## Locating a crystal with a chosen shear modulus among crystals of two elements

We searched 10 crystals of two elements for a shear modulus of 20.52 GPa (within 4.00 GPa). The shear modulus of each candidate was computed in turn with PBEsol in VASP 6.6.1.

Each candidate's mean nearest-neighbour distance is already available from earlier calculations, and we list these values here.

```
candidate   structure  mean nearest-neighbour distance (Å)
SiGe2            Imm2                                2.405
CuRh3      Cu3Au type                                2.647
Fe4N            Pm-3m                                2.003
GaAu2          I4/mmm                                2.763
CrMo3           Fm-3m                                2.652
NaSn           P4/mmm                                3.185
YAl         CsCl type                                3.087
CoS         rock salt                                2.297
LiI         rock salt                                2.951
AgRu3      Cu3Au type                                2.712
```

In earlier results for crystals of two elements, candidates with a larger mean nearest-neighbour distance mostly had a lower shear modulus, so we let the mean nearest-neighbour distance steer the search. The search starts with SiGe2, which gives 54.87 GPa. To bring the result down, we pick a crystal with a larger mean nearest-neighbour distance, namely AgRu3 (2.712 Å), and obtain 120.46 GPa. The rule of thumb fails for AgRu3, whose result moved away from the target. The mean nearest-neighbour distance is clearly not all that counts, but we keep going. Since the value is too high, the next candidate should have a larger mean nearest-neighbour distance. We chose NaSn, with 3.185 Å, and found 20.06 GPa. This meets the target of 20.52 GPa within the tolerance, so the search ends with this crystal.